Among 13 crystals that contain copper, we seek one whose extinction coefficient at 589 nm equals 0.320 within 0.020. The extinction coefficient at 589 nm is computed with HSE06 in VASP, for a single candidate per run.

The following table gives, for each candidate, the minimum direct gap as found in earlier calculations.

```
candidate    structure  minimum direct gap (eV)
VCuO3              R-3                    1.803
AlCuO2        P6_3/mmc                    3.988
AlCuSe2       P6_3/mmc                    2.203
CuSiBiS            R3m                    1.143
ZnCuAgSiSe4        I-4                    1.468
CdCu2SiTe4        Ama2                    1.239
CuBSe2           I-42d                    2.413
AlCuS2        P6_3/mmc                    2.793
CuAgHgSiSe4        I-4                    0.938
AlGaCu2Se4         I-4                    1.817
CuSiPS             R3m                    1.867
MgCuAgSiSe4        I-4                    1.876
CdCu2SiTe4       I-42m                    1.313
```

Previous results for crystals that contain copper suggest a rule we can use here: a larger minimum direct gap mostly comes with a lower extinction coefficient at 589 nm. We pick candidates accordingly.

The first candidate is AlCuSe2. Its extinction coefficient at 589 nm comes out as 0.000. The result is below the target. We therefore choose a candidate with a smaller minimum direct gap, namely CdCu2SiTe4 (I-42m) (1.313 eV), and obtain 0.316. Hence this crystal is the one we set out to find, and the search ends.